For GaIn3O6 (R32), the question is which biaxial strain in the (10-10) plane brings the minimum direct gap to 1.34 eV within 0.01 eV. Calculations with PBEsol in Quantum ESPRESSO were used to find out. It should be said that runs could only be carried out at 0, +0.75, +1.5 and +2.25 %, and no intermediate settings were considered.

The search began with a run at +1.5 %, giving 1.26 eV. The value is below the target, but with only one result the direction is unclear, so I tried +2.25 % next, which gives 1.16 eV. A linear estimate based on the last two runs gives about +0.90 %. The nearest available setting is +0.75 %, and there the result is 1.35 eV. The result is within the tolerance of the target, so the search finished after three runs.